For ScZrNi3Ru3 (P-4m2), I want the pressure that puts the lattice parameter c at 7.309 Å, within 0.004 Å. The runs use LDA in VASP. I can give results for 0, 2.5, 5 and 7.5 GPa only, since these are the settings at which runs are possible.

At 0 GPa, the first result is 7.335 Å. The value so far is too high. Since pressure usually shortens the lattice parameters, I moved to 2.5 GPa, which gave 7.308 Å. This result is within the tolerance, which ends the search after two runs.